Matching a wanted longitudinal speed of sound within crystals that contain hafnium

Question: which of 13 crystals that contain hafnium has a longitudinal speed of sound of 6.705 km/s, within 0.100 km/s? The longitudinal speed of sound is calculated one candidate at a time with MACE-MPA-0 in MACE 0.3.16.

Known mean atomic mass of each candidate:

```
candidate      structure  mean atomic mass (u)
HfSiN2O               Cm                  50.1
MgHfN2              P3m1                  57.7
ZrHfMoN3            I4mm                  67.9
HfNb3O8             R-3m                  48.8
HfSi2Ge4SnO16       C2/m                  37.5
HfTi2NbO8           Cmm2                  41.3
HfTiMo2CN3          P3m1                  59.0
Hf6GaPb             Pm-3                 168.5
Hf2ZnCdO6             R3                  63.1
ZrHf2CN2            I4mm                  81.4
HfTaO4              Cmmm                  70.6
HfSiGeSnO8         I-4m2                  43.8
HfSi4GeN8             Pm                  34.0
```

The choice of candidates follows a trend seen earlier for crystals that contain hafnium. Those with a higher mean atomic mass mostly have a lower longitudinal speed of sound.

HfSi4GeN8 is calculated first and gives 7.666 km/s. Too high, so a crystal with a higher mean atomic mass is next: HfTiMo2CN3 (mean atomic mass 59.0 u). It gives 6.960 km/s. A linear estimate puts the target at a mean atomic mass of about 68.0 u. ZrHfMoN3 comes nearest with 67.9 u and yields 6.648 km/s. This crystal is the one that was looked for, and the search ends.